Here 9 films with (010) faces that contain nitrogen are screened for an ionisation energy of 5.58 eV, with a tolerance of 0.10 eV, by calculating one candidate after the other with PBEsol in Quantum ESPRESSO.

For each candidate, the mean nearest-neighbour distance is known from previous calculations and is shown below.

```
candidate        crystal structure   film  mean nearest-neighbour distance (Å)
SrSiN2(010)                 P2_1/c  3.6 Å                                 1.84
MgGeN2(010)                 Pna2_1  9.9 Å                                 1.88
Y2Sc2AlPN4(010)               Imm2  4.5 Å                                 2.11
BaCSNCl(010)                P2_1/m  4.6 Å                                 1.94
ScAl5N6(010)                  C2/m  8.8 Å                                 1.96
ScAlInN3(010)                 Imm2  6.7 Å                                 2.13
Si2GeN4(010)                P2_1/m  5.9 Å                                 1.69
AlGa2N3(010)                  Imm2  4.7 Å                                 1.86
Y2Sc3N5(010)                  Immm  4.6 Å                                 2.16
```

Among films with (010) faces that contain nitrogen, earlier results indicate that a larger mean nearest-neighbour distance usually goes with a lower ionisation energy. That trend is used to guide the search.

Y2Sc3N5(010) was calculated first and gives an ionisation energy of 3.11 eV. That is too low, so the next candidate should have a mean nearest-neighbour distance that is smaller: MgGeN2(010), with 1.88 Å. It gives 5.53 eV. Since this meets the target value 5.58 eV, the search is finished.